## Fermi velocity among crystals of space group R-3m that contain carbon

Our aim was to find a candidate among 8 crystals of space group R-3m that contain carbon with a Fermi velocity within 0.1 ×10⁵ m/s of 6.2 ×10⁵ m/s. The calculations were done one crystal at a time in VASP with SCAN. All crystal structures come from an earlier relaxation with PBEsol. The table below lists the mean atomic mass of each candidate, which we already know.

```
candidate	mean atomic mass (u)
TaMoC2	75
Ti2C	36
VMoC2	43
WMoC2	76
Nb2SiC	56
TaCrC2	64
TiSnC2	48
Ta2SiC	100
```

For crystals of space group R-3m that contain carbon, a higher mean atomic mass usually goes along with a higher Fermi velocity, based on earlier results. This helped us choose the next candidate.

1. For VMoC2, our first candidate, we get a Fermi velocity of 5.4 ×10⁵ m/s.
2. Since this is too low, the next candidate should have a higher mean atomic mass. We chose Nb2SiC (56 u) and got 5.2 ×10⁵ m/s.
3. This goes against the rule of thumb: Nb2SiC takes us further from the target. Clearly the mean atomic mass does not decide everything, so we continued. To raise the result, the next crystal has a higher mean atomic mass: WMoC2, at 76 u. Its calculation gives 6.5 ×10⁵ m/s.
4. The linear estimate from the last two results is a mean atomic mass of about 71 u. We chose TaMoC2, the nearest of those left at 75 u, and got 6.2 ×10⁵ m/s.

This crystal fits the target of 6.2 ×10⁵ m/s, and the search ends after four runs.